At what pressure does the lattice parameter b of AlNiCu (Imma) come to 4.8858 Å, within a tolerance of 0.0040 Å? This is settled by calculations at the HSE06 level in the unnamed code. Calculations are, however, available only at 0, 1.5, 3, 4.5 and 6 GPa, so the answer must be drawn from these settings alone.

We begin at 0 GPa, which gives 4.9246 Å. It is known that pressure usually shortens the lattice parameters. As the result obtained so far is too high, the search moves accordingly to 3 GPa, where the value is 4.8878 Å. The result lies within the tolerance, so no further runs are needed.